**Finding the biaxial strain in the (001) plane that gives ZrTi6N7 (C2/m) the wanted density**

Goal: find the biaxial strain in the (001) plane at which ZrTi6N7 (C2/m) has a density of 5.765 g/cm³, give or take 0.010 g/cm³. Method: SevenNet-l3i5 in SevenNet 0.13.0. For this check, the available settings are -1.5, -0.75, 0, +0.75 and +1.5 %, so the answer has to come from one of those.

Run 1 at 0 % comes out at 5.661 g/cm³. The value so far is too low. Since stretching a crystal usually lowers its density, the next run goes to -1.5 %, which gives 5.764 g/cm³. That is within the tolerance, so the search stops here.